# Which of the crystals of two elements reaches a given entropy at 298 K

This section searches 11 crystals of two elements for an entropy at 298 K of 34.38 J/(K·mol of atoms) within 1.00 J/(K·mol of atoms). Each candidate is calculated in turn with PET-OMAD-S in UPET 0.3.1. The table below lists the known mean atomic mass of every candidate.

```
candidate            mean atomic mass (u)
Be2C (antifluorite)                 10.01
VMo3 (Fm-3m)                        84.70
CuAu (P4/mmm)                      130.26
Cu2As (P4/nmm)                      67.34
HfIr3 (Cu3Au type)                 188.79
TaMo (Cmmm)                        138.45
GeC7 (P-43m)                        19.59
NbP (WC type)                       61.94
LiI (wurtzite)                      66.92
YAu2 (I4/mmm)                      160.95
CrB (I4_1/amd)                      31.40
```

The choice follows a trend from earlier results for crystals of two elements: where the mean atomic mass is higher, the entropy at 298 K is mostly higher as well. Our first calculation, for NbP, gives an entropy at 298 K of 22.47 J/(K·mol of atoms). We continue with CuAu, whose mean atomic mass is higher at 130.26 u, because the last result is too low. This yields 40.69 J/(K·mol of atoms). We continue with VMo3, whose mean atomic mass is lower at 84.70 u, because the last result is too high. This yields 27.03 J/(K·mol of atoms). After three runs, the search ends without a match. The results so far and the rule that guides the search place the wanted crystal at a mean atomic mass between 84.70 u and 130.26 u, yet none of the untried candidates falls in this range. The closest result is that of CuAu, at 40.69 J/(K·mol of atoms).